Search among crystals of space group Fmm2 that contain oxygen for a crystal with a set band gap

Among 10 crystals of space group Fmm2 that contain oxygen, a crystal with a band gap of 3.5 eV, within 0.1 eV, is sought. Candidates are calculated one after the other with PBE in CP2K. Before the values were calculated, the structures were relaxed with PBEsol. Known values of the mean atomic mass are available for every candidate, as listed here.

| candidate | mean atomic mass (u) |
|---|---|
| TiSi3O8 | 21.7 |
| Zr2HfSnTe2O6 | 69.2 |
| Zr2HfSnSe2O6 | 61.1 |
| Hf3SnO8 | 65.2 |
| Zr2HfSnS2O6 | 53.3 |
| HfSi3O8 | 32.6 |
| Si3GeO8 | 23.7 |
| Sr2Ca2Al6O13 | 27.2 |
| Li4CuAgAu2O4 | 54.8 |
| Si3SnO8 | 27.6 |

The selection is guided by a trend seen in earlier results for crystals of space group Fmm2 that contain oxygen: where the mean atomic mass is higher, the band gap is mostly smaller.

1. A first calculation was made for Li4CuAgAu2O4, giving 1.3 eV.
2. The value is too low. The search moves to a lower mean atomic mass. For Si3SnO8, with 27.6 u, the result is 3.6 eV.

The target of 3.5 eV is met by this crystal, so the search is ended here.